Using PBEsol in VASP, candidates from 13 crystals of four elements are calculated one after the other until one has a minimum direct gap within 0.10 eV of 0.75 eV. Earlier calculations already give the mean nearest-neighbour distance of every candidate, listed below.

```
candidate    structure  mean nearest-neighbour distance (Å)
CsLuHf2O6         Pmm2                               2.0934
KNaH2O2             Pm                               1.4608
ZrSiGe2O8         Cmmm                               1.8668
Al4Ga4SbAs7         Pm                               2.4634
NaLaAu4O8          I-4                               2.0764
LiTiAlPd         F-43m                               2.6371
NaInI2O6            Pc                               1.9224
Zn3Pb2SeS4        Imm2                               2.4865
Al2InSb2As          Cm                               2.5700
K2SrNb2O7       I4/mmm                               2.1387
AuSbTe2O8           P2                               1.9630
MgZnAsF           P3m1                               2.1486
CsHSO4          P2_1/c                               1.5700
```

Earlier results for crystals of four elements show that those with a larger mean nearest-neighbour distance mostly have a smaller minimum direct gap. This guides the choice among the candidates.

First candidate: KNaH2O2, with a minimum direct gap of 2.84 eV.

Above target, so the next pick is AuSbTe2O8, whose mean nearest-neighbour distance, 1.9630 Å, is larger. Result: 0.74 eV.

That matches the target within tolerance, and the search ends with this crystal.